# Finding the share of Pb replaced by Ge that gives SnPb3Se4 (Pm-3m) a chosen volume per atom

Calculations with PBEsol in VASP seek the share of Pb replaced by Ge at which the volume per atom of SnPb3Se4 (Pm-3m) equals 24.611 Å³, within 0.300 Å³. The possible settings are 0, 33.3, 66.7 and 100 %. Values between them were not calculated.

The first run is made at 33.3 %. The result is 26.422 Å³. The value is too high. With only one run, the direction is unclear. A run at 66.7 % gives 24.755 Å³. This is close enough to the target. The search took two runs in all.